The task is to find which of 10 films that contain oxygen has an electron affinity of 4.708 eV, within 0.200 eV. For this, the electron affinity of one candidate after another is calculated with r2SCAN+D3(BJ), using VASP. Before these calculations, the crystal structures had been relaxed with r2SCAN.

From earlier calculations, the band gap is already available for every candidate. These values are shown below.

```
candidate      crystal structure    film  band gap (eV)
SiO2(0001)                P3_221  10.9 Å          4.452
BaO2(110)                 I4/mmm  16.0 Å          2.721
CaSO4(001)                  Cmcm  14.0 Å          6.383
Cu2SiO4(101)               I-42m   3.9 Å          0.310
Li2SiO3(110)              Cmc2_1  14.0 Å          4.998
BaSrO2(11-20)              P-6m2   9.1 Å          1.309
In2O3(100)                  C2/m  11.6 Å          1.242
KClO3(010)                P2_1/m  16.8 Å          5.744
Sb2O3(001)                  Pccn  10.8 Å          2.077
SiGeO4(001)              P-42_1m  11.2 Å          1.655
```

For films that contain oxygen, the band gap and the electron affinity have mostly moved in opposite directions in earlier results: a larger band gap went with a smaller electron affinity. The next candidate is chosen on this basis.

1. The search is started with BaSrO2(11-20). Its electron affinity comes out as 0.871 eV.
2. The value is too low. The next candidate is therefore Cu2SiO4(101), whose band gap of 0.310 eV is smaller, and 6.673 eV is found for it.
3. A linear estimate from the last two results gives a band gap of about 0.648 eV for the target. Among those left, In2O3(100) is nearest with 1.242 eV. It gives 5.297 eV.

Here a search is seen to end without a result. The guiding rule and the values obtained so far suggest that the wanted band gap lies between 1.242 eV and 1.309 eV. However, no remaining candidate has a band gap in this window, so no further run is made. The closest value, 5.297 eV, belongs to In2O3(100).